## Which strain along [0001] under uniaxial stress gives Mg6ZnS7 (R-3m) the wanted volume per atom

Goal: a volume per atom of 16.76 Å³ for Mg6ZnS7 (R-3m), within 0.02 Å³, by choice of strain along [0001] under uniaxial stress. The runs are done with PET-OMat-S+D3(BJ) in UPET 0.3.1. Only the settings -2, -1, 0, +1 and +2 % are available for runs.

The search begins at 0 %, with a result of 16.94 Å³. The value so far is too high. Since stretching a crystal usually gives it more volume, the next run uses −1 %. It gives 16.85 Å³. The linear estimate from the last two runs is about −2.0 %. We use the closest setting, −2 %, and get 16.76 Å³. The value is close enough to the target, so the search ends after three runs.